Selecting among crystals of space group R32 by band gap

Among 10 crystals of space group R32, one with a band gap of 7.32 eV, to within 0.20 eV, is sought. Each candidate is calculated in turn with PBE0@PBE in GPAW. Before these calculations, all structures had been relaxed with PBEsol.

Known values of the mean atomic mass for all candidates are given below.

| candidate | mean atomic mass (u) |
|---|---|
| KBe2BO3F2 | 17.1 |
| Zr2CdHgS6 | 68.8 |
| SrZrGa2O6 | 41.4 |
| ZnSnO3 | 46.4 |
| MgSnO3 | 38.2 |
| CaZrGa2O6 | 36.7 |
| SnPbBi2O6 | 84.0 |
| Mg6P3Br2Cl | 36.2 |
| MgSiO3 | 20.1 |
| MgGeO3 | 29.0 |

Among crystals of space group R32, a higher mean atomic mass has mostly gone with a smaller band gap in earlier results. The search uses this to pick the next candidate. The first candidate is Zr2CdHgS6, with a band gap of 2.66 eV. The target lies above this value, so MgSiO3, at a lower mean atomic mass of 20.1 u, is calculated next: 7.84 eV. The last two results, joined by a straight line, point to a mean atomic mass of about 25.0 u. MgGeO3, at 29.0 u, is the closest left and gives 5.54 eV. Expected range for the mean atomic mass: 20.1 u to 29.0 u, from the results so far and the search rule. Target: 7.32 eV. No untried candidate falls inside this range. Nearest computed value: 7.84 eV, for MgSiO3.